We want to find the strain along [0001] under uniaxial stress at which Si11Ge3 (R3m) has a transverse strain of 0.17 %, to within 0.02 %. The calculations are done with PBEsol in CP2K. For this question, only the settings -1, -0.5, +0.5 and +1 % are open to us in the runs.

The starting point is -0.5 %, with a result of 0.08 %. Known from physics: a crystal that is stretched in one direction usually shrinks across it. With the current value too low, the search moves to -1 % and obtains 0.17 %. Since this value is within the tolerance, we stop here, after two runs.